**Finding a given minimum direct gap among crystals of space group P-4m2 that contain chlorine**

Which of 9 crystals of space group P-4m2 that contain chlorine has a minimum direct gap of 4.978 eV, within 0.090 eV? The minimum direct gap is calculated with PBE+D3(BJ) in VASP, one candidate at a time. Below are the candidates with their mean nearest-neighbour distance, taken from earlier calculations.

```
candidate  mean nearest-neighbour distance (Å)
CdCl2                                   2.4957
CdHgCl4                                 2.5369
MgHgCl4                                 2.4475
LiAlCl4                                 2.3233
CaHgCl4                                 2.6339
CuAgCl2                                 2.5343
HgICl                                   2.6906
MgCl2                                   2.3516
ZnHgCl4                                 2.4163
```

The choice is guided by earlier results. For crystals of space group P-4m2 that contain chlorine, a larger mean nearest-neighbour distance mostly means a smaller minimum direct gap.

We start with CaHgCl4, which gives 1.796 eV.

The value falls short. A smaller mean nearest-neighbour distance should help, so MgCl2 (2.3516 Å) is next. It gives 5.021 eV.

The result matches the target within the tolerance. The search ends with this crystal after two runs.